PET-OMat-S calculations in UPET locate the pressure that gives LaSe (rock salt) a volume per atom of 28.068 Å³, within 0.100 Å³. The available runs cover 0, 1.5, 3 and 6 GPa and no settings in between.

A first calculation at 1.5 GPa returns 27.833 Å³. The current result is too low, and pressure lowers the volume per atom. The search therefore tries 0 GPa next and obtains 28.429 Å³. No setting meets the tolerance. The target of 28.068 Å³ lies between the results for the neighbouring settings 0 GPa and 1.5 GPa, but neither result comes close enough. The nearer one is 1.5 GPa, with 27.833 Å³, and a straight line between the two results reaches the target at about 0.9 GPa.